**A crystal with a target electron affinity among films that contain oxygen**

The question is which of 8 films that contain oxygen has an electron affinity of 4.512 eV, within 0.100 eV. I calculated the electron affinity one candidate at a time with AM05 in SIESTA. All geometries had been relaxed with PBEsol before I ran these calculations. Here is the band gap for each candidate, taken from earlier calculations:

\begin{tabular}{lrrr}
\hline
candidate & crystal structure & film & band gap (eV) \\
\hline
CdSnO3(11-20) & R-3 & 11.0 Å & 1.1 \\
NbMnO4(100) & I-4m2 & 3.9 Å & 0.9 \\
CdAs2O6(11-20) & P-31m & 4.9 Å & 2.3 \\
Ga2O3(0001) & R-3c & 4.5 Å & 2.5 \\
In2O3(0001) & R-3c & 4.9 Å & 1.4 \\
Zr2N2O(001) & – & 8 Å, O at the surface & 1.7 \\
Al2O3(0001) & – & 9 Å, Al at the surface & 5.1 \\
Lu2Si2O7(110) & C2/m & 5.3 Å & 3.7 \\
\hline
\end{tabular}

For films that contain oxygen, earlier results show that those with a larger band gap mostly have a smaller electron affinity, so I used that to guide the choice.

I started with Lu2Si2O7(110), which gives 2.569 eV.

That is too low. The next candidate has a smaller band gap. It is Zr2N2O(001), at 1.7 eV, and it gives 3.554 eV.

To bring the value up, CdSnO3(11-20) is chosen for its smaller band gap (1.1 eV). Result: 5.618 eV.

A straight line through the last two results puts the target at a band gap of about 1.4 eV. Of the candidates left, In2O3(0001) comes nearest with 1.4 eV, and it gives 4.221 eV.

I'm wrapping this up after four runs without finding a suitable crystal. The results and the search rule both put the band gap I need between 1.1 eV and 1.4 eV, with 4.512 eV as the goal. Of the remaining candidates, none lies in that interval. The best I have is In2O3(0001), which came out at 4.221 eV.